Calculations with PET-OMat-S in UPET 0.3.1 are used to search 12 crystals that contain silicon for a density of 9.795 g/cm³, within 0.200 g/cm³. One candidate is calculated at a time. The table below lists the known mean atomic mass for each candidate.

| candidate | mean atomic mass (u) |
|---|---|
| Si3Ge2SnC2 (Cmm2) | 47 |
| NiPtSiGe (Pmn2_1) | 89 |
| NiPd2PtSi2 (P3m1) | 87 |
| Sc6SiSnB (P-6) | 47 |
| MoSiC2 (R3m) | 37 |
| Zr3Ti4NbSi8 (Pmm2) | 49 |
| Ni3IrSi4 (Pm) | 60 |
| Ti2Ni2PtSi (P2_1/m) | 73 |
| Hf2SiC (Pmn2_1) | 99 |
| Ni6MoSi6 (P6/mmm) | 47 |
| IrSi (CsCl type) | 110 |
| Si5Ge2PbC4 (Pmm2) | 45 |

For crystals that contain silicon, earlier results indicate that the density is mostly higher where the mean atomic mass is higher. This trend is used to select the next candidate. Starting with Sc6SiSnB, the calculation yields a density of 3.914 g/cm³. Since the result falls short of the target, the next candidate should have a higher mean atomic mass. This is Hf2SiC (99 u), which gives 10.182 g/cm³. The linear estimate based on the last two results corresponds to a mean atomic mass of approximately 96 u. The next candidate is therefore NiPtSiGe, with 89 u, which gives 10.074 g/cm³. Using a linear estimate from the last two results, the target corresponds to a mean atomic mass of about 63 u. Ni3IrSi4 is closest with 60 u, and its calculation yields 7.769 g/cm³. A linear estimate from the last two results places the target near a mean atomic mass of 85 u. The closest remaining candidate is NiPd2PtSi2, at 87 u. Its result is 9.907 g/cm³. This is the crystal that was sought, and the search ends.